**Finding a target maximum gap near the Fermi level among scandium-doped crystals**

The task is to find, among 10 scandium-doped crystals, one with a maximum gap near the Fermi level of 0.495 eV, within 0.100 eV. Candidates are calculated one by one with PBEsol in the unnamed code. We start from known values. Earlier calculations give the following distance to the site's neighbours for the candidates:

```
candidate  crystal structure                      defect  mean distance to neighbours (Å)
SrSiO3      cubic perovskite  Sc-doped, cell of 40 atoms                             2.55
Sr3V2O8                 R-3m  Sc-doped, cell of 52 atoms                             2.19
CaMoO4                I4_1/a  Sc-doped, cell of 48 atoms                             2.26
CaWO4                 I4_1/a  Sc-doped, cell of 48 atoms                             2.25
MgO2                    Pa-3  Sc-doped, cell of 48 atoms                             2.11
SrO2                    Cmcm  Sc-doped, cell of 48 atoms                             2.29
PbTe               rock salt  Sc-doped, cell of 32 atoms                             3.00
GaSb             zinc blende  Sc-doped, cell of 32 atoms                             2.79
TiO2                I4_1/amd  Sc-doped, cell of 30 atoms                             2.06
GaAs                wurtzite  Sc-doped, cell of 48 atoms                             2.58
```

In scandium-doped crystals, the maximum gap near the Fermi level is mostly smaller where the distance to the site's neighbours is larger. Earlier results show this, and we use it to choose.

1. The search begins with Sc-doped GaSb, whose maximum gap near the Fermi level is 0.244 eV.
2. Since the result is too low, the next candidate has a smaller distance to the site's neighbours. This is Sc-doped GaAs, with 2.58 Å. Its result: 0.555 eV.

That is close enough to 0.495 eV. This crystal is the answer.